Task: among 11 crystals of two elements, locate one whose band gap lies within 0.10 eV of 2.16 eV. Each candidate gets its own PBE+SOC calculation in the unnamed code. We already have the mean atomic mass of each candidate, listed here:

| candidate | mean atomic mass (u) |
|---|---|
| GaAs (Imm2) | 72 |
| InP (rock salt) | 73 |
| Rb2S (antifluorite) | 68 |
| InN (zinc blende) | 64 |
| GaSe (P-6m2) | 74 |
| Li2Te (antifluorite) | 47 |
| RbH (rock salt) | 43 |
| GeO2 (rutile) | 35 |
| KBr (rock salt) | 60 |
| GaSb (zinc blende) | 96 |
| InAs (rock salt) | 95 |

Earlier results for crystals of two elements show that those with a higher mean atomic mass mostly have a smaller band gap. This guides the choice of candidates.

The calculation for RbH, our first pick, gives 2.92 eV. Above target, so a higher mean atomic mass is next: Li2Te (47 u) gives 2.24 eV. This crystal fits 2.16 eV, so the search closes after two runs.